We sought to identify which of 12 crystals of space group P-6m2 has a longitudinal speed of sound of 5.416 km/s, to within 0.100 km/s, by calculating the longitudinal speed of sound of one candidate at a time with PET-OMat-S in UPET 0.3.1.

The volume per atom of each candidate, as obtained in earlier calculations, appears in the table below.

```
candidate  volume per atom (Å³)
RbKSr6                    59.59
NiPtRu2                   13.62
CrFe3                     10.58
ScV2BrN2                  13.28
DyFePt4                   17.85
KHgCO3F                   15.55
Cr3Ge2                    14.16
TaNi6W                    12.07
AlCo6P4                   11.22
CoRhRu2                   13.15
Zr7V                      22.36
SiSn                      27.92
```

The selection relied on a trend seen in earlier results for crystals of space group P-6m2, in which a larger volume per atom usually accompanies a lower longitudinal speed of sound.

The first candidate, Zr7V, gave a longitudinal speed of sound of 4.368 km/s. Since the value was too low, AlCo6P4 was calculated next, its volume per atom of 11.22 Å³ being smaller. The result was 6.766 km/s. A straight line through the last two results places the target at a volume per atom of about 17.49 Å³. Of the remaining candidates, DyFePt4 (17.85 Å³) comes closest, and it gave 3.889 km/s. Joining the last two results by a straight line gives a volume per atom of approximately 14.33 Å³ for the target. The candidate nearest to this, Cr3Ge2 (14.16 Å³), returned 4.749 km/s. The result lies below the target. The next candidate, CoRhRu2, has a smaller volume per atom (13.15 Å³) and gave 6.059 km/s. To lower the value, a candidate with a larger volume per atom was selected. NiPtRu2, with 13.62 Å³, gave 5.347 km/s. As the value lies within the tolerance, this is the crystal sought, found after six runs.